**Selecting a crystal with a prescribed longitudinal speed of sound from crystals of space group P4/mmm that contain iridium**

Which of 11 crystals of space group P4/mmm that contain iridium has a longitudinal speed of sound of 4.277 km/s, within 0.070 km/s? The longitudinal speed of sound is calculated with PBEsol in VASP 6.6.1 for one candidate at a time.

For each candidate, the volume per atom is known from earlier calculations and is given below.

```
candidate  volume per atom (Å³)
TaCo2Ir                  12.692
NbRhIr2                  14.484
PdIr                     14.230
Y2CuIr                   19.635
AgIr2W                   15.119
CuIr2W                   13.851
NbIr                     15.555
In2Ir                    20.008
NbAlIr2                  14.470
NiIr3                    13.203
Co2IrMo                  12.268
```

Among crystals of space group P4/mmm that contain iridium, a larger volume per atom mostly goes with a smaller value of longitudinal speed of sound, according to earlier results. The search makes use of this.

The first candidate is NbRhIr2, with a longitudinal speed of sound of 5.996 km/s.

To bring the value down, the next candidate is In2Ir, with a larger volume per atom of 20.008 Å³. Its result is 3.886 km/s.

A straight line through the previous two results reaches the target at a volume per atom of about 18.984 Å³. Calculating Y2CuIr, the closest remaining candidate at 19.635 Å³, gives 4.268 km/s.

This crystal fulfils the condition, which concludes the search.